Which crystal should we pick? The candidates are 9 crystals of space group P1. The goal is a longitudinal speed of sound of 6.8 km/s, within 0.1 km/s. We compute the longitudinal speed of sound of each candidate separately, with PET-OMat-S in UPET 0.3.1. From earlier calculations, we have the following values of mean nearest-neighbour distance.

```
candidate      mean nearest-neighbour distance (Å)
Y2Al3GaN6                                    1.966
Mg3ZnGe2Sn2N8                                1.982
Fe4Sb3AsS4                                   2.301
Ni2PtRuSi2Ge2                                2.375
Si8Ge3Sn                                     2.395
Ta3Nb3P2N4                                   2.275
HfTiV2O8                                     1.912
ZnGa2CdCu2S6                                 2.323
MgZnCd2Te2S2                                 2.525
```

For crystals of space group P1, past results show a trend. When the mean nearest-neighbour distance is larger, the longitudinal speed of sound is mostly lower. We let this guide the search. The first candidate is Fe4Sb3AsS4. Its longitudinal speed of sound comes out at 6.2 km/s. To bring the value up, the next candidate has a smaller mean nearest-neighbour distance: Ta3Nb3P2N4 (2.275 Å). The result is 6.4 km/s. With the result below the target, the search moved to Mg3ZnGe2Sn2N8, whose mean nearest-neighbour distance is smaller at 1.982 Å, and obtained 6.8 km/s. This crystal is the one we were looking for.